The task is to find, among 8 crystals of space group P3m1, one with a density of 5.147 g/cm³ ± 0.100 g/cm³. Candidates are calculated one by one with PBE in VASP 6.6.1.

The mean atomic mass of each candidate is already known:

```
candidate   mean atomic mass (u)
Ti3V5C4                     37.2
Si9Ge7                      47.6
Ag2AuSb                    133.6
ZrTaNbO6                    51.2
Al3InAs2N2                  46.7
GaInSbAs3                   88.5
InCu                        89.2
CdHg2Te3                   149.4
```

For crystals of space group P3m1, earlier results link mean atomic mass and density. A higher mean atomic mass usually comes with a higher density. The next candidate is chosen on this basis.

First comes Si9Ge7, with a density of 3.631 g/cm³. The result lies below the target. Next is GaInSbAs3, with a higher mean atomic mass of 88.5 u. It gives 5.119 g/cm³. This is the crystal that was sought. The search ends.